Using PBE+D3(BJ) in GPAW, we look for the biaxial strain in the (0001) plane at which the band gap of HfS2 (CdI2 type) equals 0.873 eV to within 0.007 eV. Keep in mind that calculations are available only at -0.8, 0, +0.8 and +1.6 %, so the answer has to be one of these settings.

We start at 0 % and obtain 0.833 eV. This is too low, and one run does not tell us which way to go. A second run at −0.8 % gives 0.787 eV. A linear estimate from the last two points puts the target near +0.70 %. We take the closest setting, +0.8 %, and obtain 0.877 eV. That is close enough to the target of 0.873 eV, and the search ends after three runs.